## Screening crystals that contain mercury for a target density of states near the Fermi level

Goal: a density of states near the Fermi level of 0.299 states/eV per atom, within 0.020 states/eV per atom, among 8 crystals that contain mercury. One candidate per run, calculated with MS2 in GPAW 26.7.0. The following table gives the mean atomic mass of every candidate, known in advance.

```json
[
  {"candidate": "Li3Hg", "structure": "Fm-3m", "mean atomic mass (u)": 55.4},
  {"candidate": "SrHg", "structure": "CsCl type", "mean atomic mass (u)": 144.1},
  {"candidate": "CaHg", "structure": "CsCl type", "mean atomic mass (u)": 120.3},
  {"candidate": "HgSe", "structure": "rock salt", "mean atomic mass (u)": 139.8},
  {"candidate": "AgHg", "structure": "CsCl type", "mean atomic mass (u)": 154.2},
  {"candidate": "BaHg", "structure": "CsCl type", "mean atomic mass (u)": 169.0},
  {"candidate": "LaHg", "structure": "CsCl type", "mean atomic mass (u)": 169.8},
  {"candidate": "LiHg", "structure": "CsCl type", "mean atomic mass (u)": 103.8}
]
```

Among crystals that contain mercury, earlier results show that a higher mean atomic mass mostly goes with a higher density of states near the Fermi level. This guides the choice of candidates.

1. First, LaHg is calculated. Its density of states near the Fermi level is 1.399 states/eV per atom.
2. The result lies above the target, so the search moves to a lower mean atomic mass. LiHg, at 103.8 u, gives 0.290 states/eV per atom.

This crystal is the one sought, and the search ends.